### Ba2HfTiO6 (Pmm2) with the biaxial strain in the (001) plane varied to match a required mean nearest-neighbour distance

We wanted to find the biaxial strain in the (001) plane at which the mean nearest-neighbour distance of Ba2HfTiO6 (Pmm2) came to 2.1404 Å, within 0.0010 Å, and answered this with PBEsol calculations in VASP 6.6.1. Runs could be carried out only at 0, +0.8, +1.6 and +2.4 %, so the search was restricted to these settings.

We began at 0 % and obtained 2.1370 Å. Given a value that was too low, and given that stretching a crystal usually moves its atoms apart, the search moved to +1.6 %. The calculation returned 2.1488 Å.

A straight line through the last two runs reached the target at about +0.46 %. The nearest available setting was +0.8 %, which gave 2.1437 Å. No setting met the target. The results for 0 % and +0.8 %, two neighbouring settings, bracketed 2.1404 Å, but both lay outside the tolerance. The nearest was +0.8 % at 2.1437 Å, and linear interpolation between them put the target at roughly +0.41 %.